The question here is which of 13 crystals that contain silver has an elastic constant C11 of 46.3 GPa, within 4.0 GPa. We calculate the elastic constant C11 for one candidate at a time, using PBE in VASP 6.6.1.

The table below gives the formation energy for each candidate, taken from earlier calculations.

| candidate | formation energy (eV/atom) |
|---|---|
| Cs2GaAgCl6 (P-3m1) | -1.3864 |
| Al2CuAg (R3m) | -0.0352 |
| AlCoAgRu (F-43m) | 0.1426 |
| ZnAg2SiSe4 (I-4) | -0.3877 |
| Li3Ag (Fm-3m) | -0.1604 |
| AlGaAg2S4 (I-4) | -0.6352 |
| Ag2Sn3 (P-3m1) | 0.0677 |
| InAg3 (P-6m2) | 0.0312 |
| GaAgSi (half-Heusler) | 0.1686 |
| CoAg (CsCl type) | 0.5461 |
| LiAgBrCl (P4/mmm) | -1.0388 |
| LiAgCl2 (P4/mmm) | -1.1115 |
| ScAg2Au (Heusler) | -0.3065 |

To choose among the candidates, we relied on a trend seen in earlier results for crystals that contain silver: a higher formation energy mostly comes with a higher elastic constant C11.

For GaAgSi, the first candidate, the calculated elastic constant C11 is 82.8 GPa.

The result is above the target. We therefore pick ScAg2Au, whose formation energy is lower at -0.3065 eV/atom, and obtain 92.2 GPa.

ScAg2Au did not behave as the rule of thumb predicts, so the formation energy is not all that counts. The search continues from here. Since the value is too high, the next choice is LiAgBrCl, with a lower formation energy of -1.0388 eV/atom. Its result is 47.6 GPa.

This is the crystal we were looking for, so the search ends here.